### Selecting from crystals that contain antimony by their effective hole mass

We look for an effective hole mass of 4.6 mₑ, to within 0.1 mₑ, among 14 crystals that contain antimony, calculating the candidates one by one with GLLB-SC in GPAW. All structures used here had first been relaxed with PBEsol. For each candidate, the minimum direct gap is available from previous calculations and is listed below.

| candidate | minimum direct gap (eV) |
|---|---|
| CaSb2O6 (P-31m) | 5.8 |
| Li3Sb (P6_3/mmc) | 2.7 |
| Al6SbAs2P3 (C2) | 2.0 |
| Ca6SbPN2 (P4/mmm) | 1.9 |
| Cs3Sb (Fm-3m) | 2.9 |
| TaNbSb2O10 (Pm) | 4.0 |
| BiSbS3 (C2) | 2.1 |
| Ga3SbAsP (Imm2) | 0.7 |
| Na3SbS3 (R3c) | 4.4 |
| Al3GaSb4 (P-43m) | 1.1 |
| SrCdSbF (P4/nmm) | 1.1 |
| BaCa2Sb2 (P-3m1) | 2.8 |
| TaFeSb (half-Heusler) | 2.4 |
| InAlSb2 (I-42d) | 1.3 |

To choose the next candidate, we rely on a trend seen in earlier results for crystals that contain antimony: a larger minimum direct gap mostly comes with a larger effective hole mass. SrCdSbF goes first, with an effective hole mass of 0.4 mₑ. Too low, so we move to a larger minimum direct gap and try CaSb2O6 (5.8 eV). Its result is 4.6 mₑ. So this is the crystal in question, and no further candidates need to be checked.